# Search over biaxial strain in the (010) plane for a target volume per atom in LaAuO2 (Pnnm)

The biaxial strain in the (010) plane is sought at which LaAuO2 (Pnnm) has a volume per atom of 18.38 Å³ (tolerance 0.01 Å³). Runs are done with CHGNet 0.3.0 in the chgnet package. No settings other than 0, +0.5, +1 and +1.5 % can be run.

The first run, at 0 %, gives 18.17 Å³. Status: the value is too low. It is known that stretching a crystal usually gives it more volume. Setting +0.5 % lies on the side this indicates, and its result is 18.24 Å³.

Fitting a straight line to the last two results puts the target near +1.50 %. A run at +1.5 %, the nearest available setting, yields 18.38 Å³. The search ends here, since the result is close enough to the target. Total: three runs.